Target volume per atom of Li4TaAlO6 (Amm2): scan over biaxial strain in the (100) plane

This search looked for the biaxial strain in the (100) plane at which Li4TaAlO6 (Amm2) had a volume per atom of 10.367 Å³, within 0.050 Å³. All runs used PET-MAD-S 1.6 in UPET 0.3.1. Runs could be carried out only at -3, -1.5, 0, +1.5 and +3 %.

Starting at 0 %, the calculation returned 10.506 Å³.

So far the value had been too high. It is established that stretching a crystal usually gives it more volume, so -1.5 % was chosen for the next run, and it gave 10.278 Å³.

Both -1.5 % and 0 % were run, and their results bracketed 10.367 Å³ without either falling inside the tolerance. The nearer one was -1.5 %, which gave 10.278 Å³. Joining the two results by a straight line suggested that the target would be met at about -0.9 %.